# Status of the search among films that contain thorium for a wanted ionisation energy

This search covers 9 films that contain thorium. The target is an ionisation energy of 8.2 eV, with a tolerance of 0.2 eV, and I calculate the candidates singly with r2SCAN in the unnamed plane-wave code.

The table below gives the band gap of each candidate, as known from earlier calculations.

| candidate | crystal structure | film | band gap (eV) |
|---|---|---|---|
| ThBaTe4(110) | C2/m | 11.4 Å | 1.5 |
| ThTi2O6(010) | C2/m | 3.8 Å | 3.8 |
| ThSbTe(100) | P4/nmm | 8.8 Å | 0.6 |
| ThNa2F6(10-10) | P-62m | 20.7 Å | 7.2 |
| ThCl4(110) | I4_1/amd | 11.9 Å | 4.1 |
| Th5Si5Se4O16(110) | – | 13 Å, Se at the surface | 2.0 |
| ThPdSn(110) | half-Heusler | 14.2 Å | 0.2 |
| Th2CeO6(001) | Immm | 11.7 Å | 2.0 |
| ThGeO4(001) | I4_1/a | 8.6 Å | 4.5 |

To choose the next candidate, I relied on earlier results for films that contain thorium: in these, a larger band gap mostly comes with a higher ionisation energy.

I started with Th5Si5Se4O16(110). Its ionisation energy comes out as 5.7 eV. The value is below the target. I therefore chose ThGeO4(001), with its larger band gap of 4.5 eV, and got 7.0 eV. A straight line through the last two results puts the target at a band gap of about 6.8 eV. Of the remaining candidates, ThNa2F6(10-10) comes nearest (7.2 eV), and it gives 8.3 eV. This is the crystal I was looking for, so the search ends after three runs.